In this example we had 11 crystals that contain indium and wanted to find one with a mean nearest-neighbour distance of 2.674 Å, within 0.030 Å. We calculated the mean nearest-neighbour distance with vdW-DF-C09 in SIESTA 5.4.2, one candidate at a time. The mean atomic mass of each candidate was known beforehand and is listed below.

```
candidate,mean atomic mass (u)
Ga2In2TeSe3 (Fmm2),92
Ga2In2AsN3 (R3m),61
AlIn3As2P2 (Cm),73
Al3InBP5 (Cm),36
GaIn4As3P2 (R3m),82
InCu (Imma),89
InCuAgIr (Pmmm),120
Al2GaInO6 (Cm),33
ScAlIn2O6 (R3),40
In2Cu3Ge (Amm2),82
AlGaIn2O6 (P-6m2),42
```

Our choice was guided by earlier results for crystals that contain indium. In those, a higher mean atomic mass had mostly come with a larger mean nearest-neighbour distance.

As the first candidate we took Ga2In2AsN3. The result was 2.082 Å.

Since the value was too low, the next candidate needed a higher mean atomic mass. We took InCuAgIr (120 u), which gave 2.752 Å.

This was too high, so next we chose a crystal with a lower mean atomic mass: Ga2In2TeSe3, whose mean atomic mass is 92 u. It gave 2.690 Å.

Since this matched the target of 2.674 Å closely enough, we had found the crystal we wanted.